This page records a search among 14 crystals of three elements for a minimum direct gap of 0.89 eV, within 0.20 eV. Each candidate is calculated in turn with G0W0@PBE in VASP 6.6.1. The calculations were done on structures that had previously been relaxed with PBEsol. The table below gives the known mean atomic mass of every candidate.

```
candidate,mean atomic mass (u)
BaCaO2 (P-6m2),52
Na3LiS4 (P-3m1),26
Cs3I2Br (P4/mmm),122
ScAlO3 (P3m1),24
HfTiS4 (P-4m2),59
AgPO3 (R3m),37
MgB2C2 (P-3m1),14
NaTaN2 (R-3m),58
BaLiP (P-62m),58
Ba2PCl (R-3m),85
YAlO3 (P3m1),33
OsSnTe (Pmn2_1),146
SrTiO3 (Amm2),37
ScAuGe (half-Heusler),105
```

Among crystals of three elements, a higher mean atomic mass has mostly been found together with a smaller minimum direct gap in earlier results. The choice of the next candidate was guided by this.

A first calculation for NaTaN2 yields 2.72 eV. Too high a value is found, so the search moves to a higher mean atomic mass. For ScAuGe, with 105 u, 0.94 eV is obtained. This crystal is therefore the one that was sought, and the search ends after two runs.